Calculations with PBE in VASP 6.6.1 determine the thickness of a film with (11-20) faces at which the density of states near the Fermi level of AgW2 (CdI2 type) comes to 0.952 states/eV per atom, within 0.006 states/eV per atom. Runs are available only at 4.6, 6.9, 9.3 and 11.6 Å.

A first calculation at 9.3 Å yields 0.899 states/eV per atom. With the result too low and only one run so far, a second is made at 4.6 Å: 0.965 states/eV per atom.

With the target between the values at 4.6 Å and 9.3 Å, the run at 6.9 Å comes next and gives 0.949 states/eV per atom. The target of 0.952 states/eV per atom is met within the tolerance, and the search is complete.